## Screening of crystals that contain palladium with respect to net spin moment per atom

A crystal with a net spin moment per atom of 0.914 μB, within 0.050 μB, was searched for among 11 crystals that contain palladium. To this end, the net spin moment per atom was computed with GPAW 26.7.0, using r2SCAN, for one candidate at a time. The atomic positions and cell parameters had been optimized with PBEsol before these calculations were performed. For each candidate, the density of states near the Fermi level obtained in earlier calculations is summarized in the table below.

| candidate | structure | DOS within 0.2 eV of the Fermi level (states/eV per atom) |
|---|---|---|
| Fe5Co2PdPt2 | P4/mmm | 0.569 |
| Ni2Pd | I4/mmm | 1.193 |
| FeNiPdPt | P4/mmm | 0.575 |
| Fe2CoPd | P4/mmm | 0.801 |
| MnPd5 | Cmmm | 0.791 |
| FePd | P4/mmm | 0.573 |
| Fe2CoPd | I4/mmm | 0.821 |
| VPd3 | Cu3Au type | 0.810 |
| Ni2Pd | P-3m1 | 1.159 |
| Ni2Pd | Immm | 1.236 |
| CoPd | R-3m | 0.993 |

Earlier results for crystals that contain palladium show that those with a higher density of states near the Fermi level mostly have a smaller net spin moment per atom. This trend was used to guide the choice of candidates.

The first candidate was FeNiPdPt, for which a net spin moment per atom of 1.196 μB was obtained.

This result is too high, so a crystal with a higher density of states near the Fermi level was chosen next: MnPd5, whose density of states near the Fermi level is 0.791 states/eV per atom. It gave 0.901 μB.

With this value, the crystal sought was found, and no further candidates were examined.